Volume per atom of TiS3 (P2_1/m) and the biaxial strain in the (001) plane required for a given value

The volume per atom of TiS3 (P2_1/m) is to be brought to 17.62 Å³, within 0.02 Å³, by adjusting the biaxial strain in the (001) plane. Each run is a PBE+D3(BJ) calculation in VASP. Results can be obtained at -1.5, -1, -0.5 and 0 % and at no other setting.

Starting at 0 %, one obtains 17.77 Å³. It is known that stretching a crystal usually gives it more volume. With the current value too high, the appropriate next setting is therefore -1 %, giving 17.48 Å³. A linear estimate from the last two results places the target near -0.52 %. The closest setting that can be used is -0.5 %, which yields 17.63 Å³. The result meets the target within the tolerance, and the search stops here, after three runs.

The complete sequence of runs is tabulated below.

```
strain (%)  volume per atom (Å³)
0                          17.77
-1                         17.48
-0.5                       17.63
```